The question is which of 9 crystals that contain aluminium has a mean nearest-neighbour distance of 2.1388 Å, within 0.0200 Å. We calculate the mean nearest-neighbour distance one candidate at a time, with PET-OMAD-S in UPET 0.3.1.

The mean atomic mass is already known for each candidate, as listed below.

\begin{tabular}{lr}
\hline
candidate & mean atomic mass (u) \\
\hline
Zr3Hf3Al6C10 (P3m1) & 49.6 \\
Al3Cu3Ru4 (C2/m) & 67.6 \\
KNaAl2Ge2 (P4mm) & 43.6 \\
AlGaSbP (I-4m2) & 62.4 \\
AlGaInAs3 (P1) & 72.7 \\
Al3Ga3Sb5N (Pmm2) & 76.1 \\
Y2ScAl2In3N8 (Cmm2) & 45.8 \\
AlGaInN3 (P3m1) & 42.3 \\
AlIn3Sb2As2 (Pm) & 95.6 \\
\hline
\end{tabular}

For crystals that contain aluminium, earlier results suggest that where the mean atomic mass is higher, the mean nearest-neighbour distance is mostly larger as well. That points us toward the next candidate.

1. We start with Al3Cu3Ru4, which gives 2.5025 Å.
2. The result exceeds the target. Next comes AlGaInN3, with a lower mean atomic mass of 42.3 u, and it gives 1.9501 Å.
3. Treating the last two results as lying on a straight line, we expect the target near a mean atomic mass of 50.9 u. We take Zr3Hf3Al6C10, whose mean atomic mass of 49.6 u is closest, and get 2.1309 Å.

This crystal satisfies the requirement, and we can stop after three runs.